The task is to find the strain along the line at right angles to a shortest lattice vector under uniaxial stress at which WMoSe4 (single layer) has a band gap of 1.59 eV, to within 0.01 eV. The calculations use LAK in VASP 6.6.1. Before these calculations, the structures were relaxed with a different method, PBEsol. Only the following settings are available for runs: 0, +1.2, +2.4 and +3.6 %.

At 0 %, the starting point, the result is 1.72 eV. The result at the extreme setting exceeds the target, which leaves settings on a single side. Of these, +2.4 % is the next to run, and it returns 1.65 eV. Drawing a straight line through the last two results, we expect the target near +4.5 %. We run at +3.6 %, the closest setting available, and obtain 1.59 eV. Since this is within the tolerance, the search is finished after three runs.